Finding the biaxial strain in the plane normal to [111] that gives Ag (fcc) a chosen pressure

This search uses PBEsol in the unnamed plane-wave code to find the biaxial strain in the plane normal to [111] at which Ag (fcc) reaches a pressure of -2.4 GPa within 0.1 GPa. The available settings are -2.5, -1.67, -0.83, -0.42, +0.42, +0.83, +1.25, +2.08 and +2.5 %. Any answer therefore has to be one of these values.

We begin at -1.67 % and obtain 2.6 GPa. The result so far is too high. Since stretching a crystal lowers the pressure in it, the next setting should lie on the side that corrects this, so we ran -0.42 %, which gave 0.6 GPa. A straight line through the last two runs reaches the target at about +1.46 %. The nearest available setting is +1.25 %, which gives -1.5 GPa. Assuming the result changes linearly through the last two runs, the target lies at about +1.97 %. Using the nearest possible setting, +2.08 %, we obtain -2.4 GPa. That is close enough to the target of -2.4 GPa, and no further runs were needed. In total the search took four runs.